### Search over pressure for a specified volume per atom of Zr3NbO8 (R-3m)

Using PBEsol in VASP, runs on Zr3NbO8 (R-3m) are made at several values of pressure until the volume per atom comes to 10.367 Å³, within 0.010 Å³. The accessible settings are limited to 0, 2.5, 5 and 7.5 GPa, and the answer is therefore confined to these values.

The series began at 5 GPa, with a result of 10.460 Å³. It is known that pressure lowers the volume per atom. As the present value is too high, the search moved to 7.5 GPa, which gave 10.369 Å³. The result agrees with the target of 10.367 Å³ within the tolerance, so no further runs are needed. The search took two runs.